We look for the pressure that brings the minimum direct gap of Sr2ZrSnO6 (P4/mmm) to 3.20 eV. A deviation of 0.03 eV is allowed. The method is PBE, in VASP. We can run the calculation at 0, 3, 6 and 9 GPa only.

The first run is at 0 GPa. It gives 2.73 eV. The first value was too low, and it came from an end setting. Only one direction is open. The next run uses 3 GPa and gives 2.93 eV. A straight line through the last two runs reaches the target at about 7.0 GPa. The nearest available setting is 6 GPa. It gives 3.10 eV. The last two runs give a straight line. It reaches the target at about 7.8 GPa. We run at 9 GPa, the nearest setting, and get 3.27 eV. No setting meets the target. The settings 6 GPa and 9 GPa are neighbours, and 3.20 eV lies between their results. Neither is close enough. The nearest is 9 GPa, which gives 3.27 eV. Linear interpolation puts the target at about 7.8 GPa.